Which of 10 films that contain ruthenium has a work function of 4.79 eV, within 0.03 eV? We compute the work function one candidate at a time with rev-vdW-DF2 in CP2K 2026.2.

From earlier calculations, the candidates have the following mean nearest-neighbour distances:

| candidate | crystal structure | film | mean nearest-neighbour distance (Å) |
|---|---|---|---|
| RuTe2(010) | – | 13 Å, Te at the surface | 2.619 |
| TiTaNb2Ru4(010) | – | 12 Å, Ti at the surface | 2.641 |
| AlRu(110) | – | 12 Å, Al at the surface | 2.559 |
| RuGe(001) | P2_13 | 12.2 Å | 2.479 |
| TaNb2VRu4(010) | – | 12 Å, V at the surface | 2.582 |
| ZrAl2Ru3(110) | – | 12 Å, Zr at the surface | 2.564 |
| TaNb2Ru4W(010) | – | 12 Å, W at the surface | 2.608 |
| TiAl2Ru3(110) | – | 12 Å, Ti at the surface | 2.558 |
| BaRu2As2(101) | I4/mmm | 7.8 Å | 2.630 |
| TaNb3Ru4(010) | – | 12 Å, Nb at the surface | 2.641 |

Following earlier results for films that contain ruthenium, in which a larger mean nearest-neighbour distance mostly came with a smaller work function, the choice is made accordingly.

We start with TaNb2VRu4(010), which gives 4.90 eV.

Since the value is too high, we pick TaNb2Ru4W(010) with its larger mean nearest-neighbour distance (2.608 Å) and obtain 5.02 eV.

TaNb2Ru4W(010) took the value further from the target despite its mean nearest-neighbour distance, so the rule of thumb has limits here. We continue. Since the value is too high, we pick TiTaNb2Ru4(010) with its larger mean nearest-neighbour distance (2.641 Å) and obtain 3.88 eV.

A straight line through the last two results puts the target at a mean nearest-neighbour distance of about 2.615 Å. Closest among those left is RuTe2(010) (2.619 Å), which gives 4.79 eV.

This lies close enough to the target of 4.79 eV, which makes this crystal the answer.